The objective was a mean nearest-neighbour distance of 2.44 Å, within 0.03 Å, from one of 15 crystals of space group Cm. Candidates were calculated one after another in UPET with PET-OMat-S.

The mean atomic mass of each candidate was already known and is listed below.

| candidate | mean atomic mass (u) |
|---|---|
| CuRh | 83.23 |
| SiSn | 73.40 |
| BiSb3Te5Se | 129.12 |
| Co2Ni | 58.85 |
| La3Al3N2O6 | 44.41 |
| GeSn6C5 | 70.41 |
| AlGa3Au2P6 | 67.99 |
| Al3Ga2InN6 | 34.94 |
| ZnBe2CdTe3Se | 82.20 |
| Si7Ge | 33.65 |
| Si7Sn5 | 65.85 |
| Hf2SiC3 | 70.18 |
| CdNiTe2 | 106.58 |
| Ga5In2Sb5As2 | 95.49 |
| Zr3HfTi2N6 | 52.66 |

For crystals of space group Cm, earlier results indicated that the mean nearest-neighbour distance was mostly larger where the mean atomic mass was higher. The search made use of this.

1. The search started with BiSb3Te5Se, which gave 3.00 Å.
2. Too high. The next candidate, ZnBe2CdTe3Se, had a lower mean atomic mass (82.20 u) and gave 2.44 Å.

This crystal satisfied the criterion, and the search was closed.